Target: a change in volume per atom of 5.77 %, within 0.20 %. The candidates are 12 point defects in crystals that contain carbon. Their change in volume per atom is calculated one by one with GFN1-xTB in tblite 0.8.0. For each candidate, the distance to the site's neighbours is known from previous calculations. The table collects these values.

```json
[
  {"candidate": "Ti5CN4", "crystal structure": "R-3m", "defect": "20% Zr", "mean distance to neighbours (Å)": 2.143},
  {"candidate": "Ti5WC6", "crystal structure": "C2/m", "defect": "B-doped, cell of 36 atoms", "mean distance to neighbours (Å)": 2.167},
  {"candidate": "Ti6CN5", "crystal structure": "C2/m", "defect": "O-doped, cell of 24 atoms", "mean distance to neighbours (Å)": 2.153},
  {"candidate": "GeC7", "crystal structure": "P-43m", "defect": "P-doped, cell of 64 atoms", "mean distance to neighbours (Å)": 1.737},
  {"candidate": "Ti2CN", "crystal structure": "R-3m", "defect": "25% Zr", "mean distance to neighbours (Å)": 2.219},
  {"candidate": "Ti8C5", "crystal structure": "R-3m", "defect": "F-doped, cell of 26 atoms", "mean distance to neighbours (Å)": 2.184},
  {"candidate": "C", "crystal structure": "P6_3/mmc", "defect": "N-doped, cell of 48 atoms", "mean distance to neighbours (Å)": 1.615},
  {"candidate": "Ti4C3N", "crystal structure": "Pm-3m", "defect": "P-doped, cell of 32 atoms", "mean distance to neighbours (Å)": 2.336},
  {"candidate": "Ti4WC5", "crystal structure": "R-3m", "defect": "8.33% Ag", "mean distance to neighbours (Å)": 2.188},
  {"candidate": "HfTi3C3N", "crystal structure": "R3m", "defect": "Bi-doped, cell of 32 atoms", "mean distance to neighbours (Å)": 2.338},
  {"candidate": "Si3Ge7C6", "crystal structure": "Cm", "defect": "16.7% P", "mean distance to neighbours (Å)": 2.527},
  {"candidate": "Ti4CN3", "crystal structure": "Pm-3m", "defect": "25% Nb", "mean distance to neighbours (Å)": 2.059}
]
```

The candidates are point defects in crystals that contain carbon. For such point defects in crystals that contain carbon, earlier results link a larger distance to the site's neighbours with a larger change in volume per atom in most cases. The choice relies on this link. N-doped C is calculated first. Its change in volume per atom is 0.63 %. That is too low. The next candidate has a larger distance to the site's neighbours. It is Ti5CN4 with 20% Zr, with a distance to the site's neighbours of 2.143 Å. It gives 1.85 %. The value falls short. A larger distance to the site's neighbours should help. Si3Ge7C6 with 16.7% P has 2.527 Å and gives 5.91 %. It matches the target of 5.77 %. The search stops after three runs.